To find a crystal among 11 crystals of three elements with a density of 6.7 g/cm³ (within 0.2 g/cm³), candidates were calculated one after another at the MACE-MPA-0 level using MACE 0.3.16. The following table lists the mean atomic mass, already known, for each of the candidates.

```json
[
  {"candidate": "BaBiO3", "structure": "C2/m", "mean atomic mass (u)": 79},
  {"candidate": "LiAg2Sn", "structure": "P4_2/mmc", "mean atomic mass (u)": 85},
  {"candidate": "TaSi4C5", "structure": "P3m1", "mean atomic mass (u)": 35},
  {"candidate": "HfTi3Si4", "structure": "Pmmm", "mean atomic mass (u)": 54},
  {"candidate": "LiAg3O2", "structure": "Pn-3m", "mean atomic mass (u)": 60},
  {"candidate": "MgVF5", "structure": "C2/c", "mean atomic mass (u)": 24},
  {"candidate": "CoCu2Ag", "structure": "Cmmm", "mean atomic mass (u)": 73},
  {"candidate": "Ca2Ni6P5", "structure": "I4/mmm", "mean atomic mass (u)": 45},
  {"candidate": "Ni4PtSi5", "structure": "P4/mmm", "mean atomic mass (u)": 57},
  {"candidate": "Al2InP3", "structure": "Cmc2_1", "mean atomic mass (u)": 44},
  {"candidate": "CoIrRu", "structure": "Imm2", "mean atomic mass (u)": 117}
]
```

For crystals of three elements, earlier results indicate that the density is mostly higher where the mean atomic mass is higher. We use this to guide the choice.

A first calculation for MgVF5 gives 3.1 g/cm³. With the result below the target, we turned to HfTi3Si4, whose mean atomic mass of 54 u is higher, and found 5.9 g/cm³. On a linear estimate, the target should be met at a mean atomic mass near 63 u. LiAg3O2, with a mean atomic mass of 60 u, is the nearest of the remaining crystals and gives 6.7 g/cm³. This matches the target of 6.7 g/cm³ within the tolerance, so this crystal is the one in question.